The task is to find, among 11 crystals of two elements, one with a basal-plane phonon-limited resistivity at 300 K of 53.19 μΩ cm (within 1.00 μΩ cm). Candidates are calculated one by one using PBEsol in the unnamed plane-wave code.

We have the Drude plasma energy for all candidates from earlier calculations. They are listed here.

```
candidate  structure  Drude plasma energy (eV)
PtRh          P4/mmm                     9.233
AlPt            R-3m                     7.063
TaMo          P4/mmm                     6.876
IrRu         WC type                     8.125
NbMo2      CdI2 type                     8.147
Ta2Ni         I4/mcm                     3.939
ZnPt          P4/mmm                     7.463
PtRu5          P-6m2                     7.232
NbS        NiAs type                     6.317
NiRu2          P-62m                     4.700
CuRu5          P-6m2                     6.688
```

Earlier results for crystals of two elements show that those with a higher Drude plasma energy mostly have a lower basal-plane phonon-limited resistivity at 300 K. We use this to choose the next candidate.

The first candidate is PtRh. Its basal-plane phonon-limited resistivity at 300 K comes out at 6.31 μΩ cm. That is below the target. A crystal with a lower Drude plasma energy should help, so NiRu2 (4.700 eV) is next, giving 27.17 μΩ cm. The result is too low. We move to Ta2Ni, whose Drude plasma energy is lower at 3.939 eV, and get 52.69 μΩ cm. That fits the target of 53.19 μΩ cm. The crystal is found after three runs.